## Which of the crystals of the Cu3Au type that contain boron reaches a target lattice parameter a

The question is which of 10 crystals of the Cu3Au type that contain boron has a lattice parameter a of 3.737 Å, to within 0.040 Å. We answer it with PBE calculations in VASP, one candidate at a time. The table below lists the mean atomic mass of each candidate, which is known beforehand.

```
candidate	mean atomic mass (u)
BaB3	42
NbB3	31
SrB3	30
Hf3B	137
HfB3	53
Y3B	69
PdB3	35
B3C	11
Be3B	9
YB3	30
```

For crystals of the Cu3Au type that contain boron, earlier results link a higher mean atomic mass to a larger lattice parameter a in most cases, which directs the search.

1. For Y3B, the first candidate, we obtain a lattice parameter a of 4.517 Å.
2. Since the result is too high, the next candidate has a lower mean atomic mass. For Be3B (9 u), we obtain 3.069 Å.
3. A linear estimate from the last two points suggests a mean atomic mass near 37 u. The closest remaining candidate is PdB3, at 35 u, giving 3.283 Å.
4. The value falls short of the target, and we choose HfB3, whose mean atomic mass is higher at 53 u. It gives 3.396 Å.

Search terminated without result. From the results so far and the search rule, the sought crystal should have a mean atomic mass between 53 u and 69 u. None of the untried candidates falls in this interval. Closest value obtained: 3.396 Å, for HfB3.